The task is to find the biaxial strain in the (0001) plane at which Ga3InSe3S (P3m1) has a volume per atom of 24.500 Å³, within 0.070 Å³. Calculations with PET-OMat-S+D3(BJ), run in UPET 0.3.1, provide the answer. The available runs cover -2, -1, 0, +1 and +2 % and nothing in between.

The first run, at 0 %, gives 24.869 Å³.

The value so far is too high. Since stretching a crystal usually gives it more volume, the next setting to try is −1 %, which gives 24.511 Å³.

The value meets the target of 24.500 Å³ within the tolerance. The search is complete after two runs.